Among 11 crystals that contain yttrium, we look for one with a band gap of 1.25 eV, to within 0.20 eV. Each candidate is calculated in turn with LAK, using VASP. The structures used here were not relaxed with the same method. They had been relaxed earlier with PBEsol. We already know the mean atomic mass of all candidates, as follows.

| candidate | mean atomic mass (u) |
|---|---|
| Y2BiAs (P4/mmm) | 115.43 |
| YIn5N6 (P2/m) | 62.25 |
| La2YAl3O9 (Cmmm) | 39.44 |
| LaYScTl9 (P3m1) | 176.02 |
| YGa2InO6 (P-3m1) | 43.92 |
| Li4YNbO6 (C2) | 25.46 |
| YAlS3 (R32) | 42.41 |
| La3YC (Pm-3m) | 103.53 |
| Y6ScGaN8 (P2/m) | 47.51 |
| Y2InPdSi4 (P4/mmm) | 63.92 |
| Y2ScInO6 (R3) | 43.36 |

Earlier results for crystals that contain yttrium show that those with a higher mean atomic mass mostly have a smaller band gap, and this guides the choice.

We start with YIn5N6, which gives 0.85 eV. Since the value is too low, we pick a candidate with a lower mean atomic mass. That is Y6ScGaN8, at 47.51 u, which yields 0.93 eV. The result falls short of the target. Next comes La2YAl3O9, with a lower mean atomic mass of 39.44 u, and it gives 3.94 eV. The result exceeds the target. Next comes YGa2InO6, with a higher mean atomic mass of 43.92 u, and it gives 2.77 eV. Let us take stock. The results so far, read together with the guiding rule, place the wanted mean atomic mass between 43.92 u and 47.51 u, with 1.25 eV as the aim. No candidate we have not yet tried falls inside that window, so the search stops here. The nearest we came was 0.93 eV, for Y6ScGaN8.